**Finding the strain along [110] under uniaxial stress that gives BaTiO3 (cubic perovskite) a target band gap**

For BaTiO3 (cubic perovskite) we ask which strain along [110] under uniaxial stress gives a band gap of 1.78 eV within 0.01 eV. The answer comes from a series of PBEsol calculations carried out in the unnamed code. The available settings are -3.6, -2.4, -1.2 and 0 %, and no others can be used for a run.

We start at 0 % and obtain 1.82 eV. The first run used a setting at one end of the range, and its value came out too high. That leaves only settings on one side, so the next run uses −2.4 %, which gives 1.73 eV. Drawing a straight line through the last two points, we expect the target at about −1.1 %. At −1.2 %, the nearest setting we can use, the result is 1.78 eV. With this, we are within the tolerance of the target, and no further runs are needed.